TiCu (P4/nmm): adjusting pressure to reach a chosen density

We look for the pressure that gives TiCu (P4/nmm) a density of 6.664 g/cm³, to within 0.010 g/cm³, using PBE in GPAW. The only settings we can calculate are 0, 1.5, 3 and 6 GPa.

The run at 0 GPa gives 6.388 g/cm³. We know that pressure raises the density. With the value too low, the next setting is 3 GPa, and it returns 6.529 g/cm³. We fit a straight line to the last two runs, which hits the target near 5.9 GPa. The run at 6 GPa, closest to that, gives 6.660 g/cm³. That is within the tolerance. The search takes three runs in total.